Among 9 films with (110) faces that contain selenium, one is sought whose electron affinity equals 5.29 eV within 0.10 eV. Each candidate is calculated in turn with r2SCAN in VASP. Before these calculations, the structures had been relaxed with PBE.

Earlier calculations give the band gap of each candidate, as listed in the following table.

| candidate | crystal structure | film | band gap (eV) |
|---|---|---|---|
| CdSe(110) | zinc blende | 13.1 Å | 1.5 |
| ZnSe(110) | zinc blende | 16.2 Å | 2.0 |
| PtSnSe4(110) | Imma | 10.9 Å | 0.5 |
| Hg3TeSe2(110) | – | 7 Å, Se at the surface | 0.7 |
| PbSe(110) | rock salt | 11.0 Å | 0.3 |
| HgSe(110) | zinc blende | 19.9 Å | 0.2 |
| Na2Se(110) | – | 10 Å, Na at the surface | 2.5 |
| BaSe(110) | rock salt | 9.4 Å | 2.3 |
| HfPtSe2S2(110) | Imm2 | 15.8 Å | 0.4 |

In earlier results for films with (110) faces that contain selenium, those with a larger band gap mostly had a smaller electron affinity. The search relies on this trend when choosing candidates.

The first calculation is made for ZnSe(110) and yields 3.95 eV.

This is too low, so the next candidate should have a smaller band gap: Hg3TeSe2(110), with 0.7 eV. It gives 4.92 eV.

A straight line fitted to the previous two results reaches the target at a band gap of about 0.2 eV. Of those not yet calculated, HgSe(110) (0.2 eV) comes nearest and yields 5.35 eV.

That result is within the tolerance, so this is the crystal that was sought.